# Tuning the band gap of Ge4TeSeS2 (Pm) by biaxial strain in the (001) plane

To establish the biaxial strain in the (001) plane at which the band gap of Ge4TeSeS2 (Pm) equaled 1.21 eV to within 0.01 eV, a series of HSE06@PBE calculations was run in GPAW. Structural relaxation had been performed beforehand with rev-vdW-DF2. Only the settings 0, +1, +2 and +3 % were available for the calculations.

We started at 0 % and obtained 1.11 eV. With the first result too low at an end of the available range, all remaining candidates lay on a single side. +1 % was tried next and gave 1.16 eV. A straight line through the last two runs reached the target at about +2.0 %. The nearest available setting, +2 %, gave 1.21 eV. This met the target of 1.21 eV within the tolerance, completing the search after three runs.